Runs with r2SCAN in VASP were carried out on YScO3 (R3c) to find the strain along [0001] under uniaxial stress that gives a band gap of 4.990 eV, within 0.010 eV. For this question, results can be obtained at -2.25, -1.5, -0.75 and 0 % only.

A first run was made at 0 %, giving 5.130 eV. Since the first run, at an extreme setting, gave a value that was too high, the settings on one side only are left. The next run is made with -0.75 %, giving 5.057 eV. Drawing a straight line through the last two results gives about -1.44 % for the target. At -1.5 %, the nearest setting available, 4.983 eV was found. This agrees with the target of 4.990 eV within the tolerance. The search is therefore completed, after three runs.

The runs reported so far are collected in the following table, in the order in which they were made.

| strain (%) | band gap (eV) |
|---|---|
| 0 | 5.130 |
| -0.75 | 5.057 |
| -1.5 | 4.983 |